**Finding the strain along [001] under uniaxial stress that gives Ge3SnO8 (P2) a desired volume per atom**

The question addressed here is at which strain along [001] under uniaxial stress the volume per atom of Ge3SnO8 (P2) reaches 10.15 Å³, within 0.01 Å³, and it is answered by PET-OMat-S calculations in UPET. Calculations are available only at -2, -1, 0, +1 and +2 %, so the answer can be given only in terms of these settings.

A first calculation at 0 % gives a value of 10.24 Å³.

The present value is too high. Given that stretching a crystal usually gives it more volume, the appropriate step is towards -2 %, and the run at that setting returned 10.16 Å³.

With this value inside the tolerance, the search is complete, having taken two runs in total.